The density of CuSn4 (Ccce) should come to 7.415 g/cm³ (tolerance 0.020 g/cm³). The biaxial strain in the (010) plane is varied, and each setting is calculated with PBE in SIESTA. The available settings are -3, -1.5, 0, +1.5 and +3 %, and no others can be run.

Beginning with -1.5 %, the value comes out at 7.282 g/cm³. So far the value is too low. Known from physics: stretching a crystal usually lowers its density. Next run uses -3 % and gives 7.406 g/cm³. That is within the tolerance of the target, so the search stops here.